# Selecting among crystals that contain sulfur by their minimum direct gaps

Which of 11 crystals that contain sulfur reaches a minimum direct gap of 2.41 eV within 0.07 eV? I address this with RPBE+D3 calculations in GPAW, one candidate after another. The geometries come from an earlier relaxation with PBE+D3(BJ), not from the method used for the properties.

For guidance, the table below gives the known mean atomic mass of each candidate.

| candidate | mean atomic mass (u) |
|---|---|
| Ga8SeS7 (P3m1) | 53.8 |
| Ga3InS4 (P3m1) | 56.5 |
| SnS2 (P6_3mc) | 60.9 |
| SnSeS (P3m1) | 76.6 |
| In8Se5S3 (P3m1) | 88.1 |
| Al8Se5S3 (P3m1) | 44.2 |
| Ga8Se5S3 (P3m1) | 65.6 |
| Al2SeS (P-3m1) | 41.2 |
| GaInSeS (P6_3mc) | 73.9 |
| In2SeS (P3m1) | 85.2 |
| GaInS2 (P-6m2) | 62.2 |

For crystals that contain sulfur, earlier results indicate that the minimum direct gap is mostly smaller where the mean atomic mass is higher. This guides my choice.

I begin with Ga8SeS7 and find a minimum direct gap of 1.66 eV. Since the value is too low, the next candidate should have a lower mean atomic mass. I take Al2SeS (41.2 u), which yields 2.42 eV. This crystal is the one sought, as its value is close enough to 2.41 eV to meet the tolerance.